**Screening crystals of space group P2_1 by maximum atomic spin moment**

The goal here is to find, among 8 crystals of space group P2_1, one with a maximum atomic spin moment of 2.99 μB, within 0.06 μB. Candidates were calculated one after another with r2SCAN in the unnamed plane-wave code. Be aware that the structures were not relaxed with the same method. The relaxation was done earlier with PBE.

The density of states near the Fermi level of each candidate is known from earlier calculations and listed below.

| candidate | DOS within 0.2 eV of the Fermi level (states/eV per atom) |
|---|---|
| InCo2Sb | 0.4 |
| CrAlCuSb | 0.5 |
| MnCrAlSb | 0.6 |
| Mn2AlSb | 0.6 |
| CrCoSi2 | 0.5 |
| Mn2SiGe | 0.3 |
| MnFeGe2 | 0.5 |
| Mn2AlAs | 0.5 |

Within crystals of space group P2_1, the density of states near the Fermi level and the maximum atomic spin moment have mostly risen together in earlier results: a higher density of states near the Fermi level, a larger maximum atomic spin moment. That helps decide where to look. The search begins with CrCoSi2, which gives 0.84 μB. The value falls short, which points to a crystal with a higher density of states near the Fermi level. Next is MnCrAlSb (0.6 states/eV per atom), giving 2.94 μB. That settles it. This crystal is the one looked for, after two runs in total.